At which strain along [010] under uniaxial stress does the minimum direct gap of ZrTi2GeO8 (P2) come to 4.290 eV, within 0.008 eV? We answer this with HSE06 calculations in VASP. The crystal structures stem from an earlier PBE relaxation. Runs are available at -1.5, 0, +1.5 and +3 % and at no other setting.

A first calculation at 0 % gives 4.269 eV. This is too low, and one run does not show which way to go, so we try -1.5 % next. It gives 4.308 eV. The search ends without a suitable setting. The target of 4.290 eV lies between the results for -1.5 % and 0 %, which are neighbours, but neither falls within the tolerance. The closest is -1.5 %, with 4.308 eV, and a straight line between the two results reaches the target at about -0.8 %.